**Finding the share of Cs replaced by Rb that sets the volume per atom of Cs2BrCl (P4/mmm)**

Goal: the share of Cs replaced by Rb where Cs2BrCl (P4/mmm)'s volume per atom comes to 42.454 Å³, within 0.300 Å³. Calculations are done with PBE in Quantum ESPRESSO. The available settings are 0, 25, 50, 75 and 100 %, and no others.

We begin at 50 % and get 44.034 Å³. Too high. One point cannot show the direction. We try 75 % and get 42.244 Å³. This is within the tolerance. The search ends. Interpolation between the runs puts exactly 42.454 Å³ at about 72.1 %.